### A target band gap among crystals that contain sulfur

The search asks which of 12 crystals that contain sulfur has a band gap of 4.448 eV, within 0.100 eV. The band gap is calculated with MS1 in VASP 6.6.1, one candidate at a time.

Earlier calculations supply the formation energy of the candidates, and the table below gathers these values.

| candidate | formation energy (eV/atom) |
|---|---|
| MgS (rock salt) | -1.56 |
| BeCd3S4 (I-42m) | -0.75 |
| SrAg2S2 (P-3m1) | -0.91 |
| Sr6Si2SO (C2/m) | -1.15 |
| Zr2HfGeS8 (C222) | -1.12 |
| MgS (wurtzite) | -1.58 |
| Al2TeS2 (I4_1md) | -0.98 |
| LaNbS4 (C2/c) | -1.44 |
| ZnCd3S4 (I-42m) | -0.67 |
| MgZn3S4 (P3m1) | -0.98 |
| MgS (zinc blende) | -1.57 |
| MgS (NiAs type) | -1.53 |

The choice of candidates followed a trend seen in earlier results for crystals that contain sulfur, where a higher formation energy mostly comes with a smaller band gap.

Calculating LaNbS4 first yields a band gap of 0.818 eV. To bring the value up, the search turns to MgS (wurtzite), which has a lower formation energy of -1.58 eV/atom. Its result is 4.432 eV. That result matches the target of 4.448 eV, so this crystal is the one that was sought.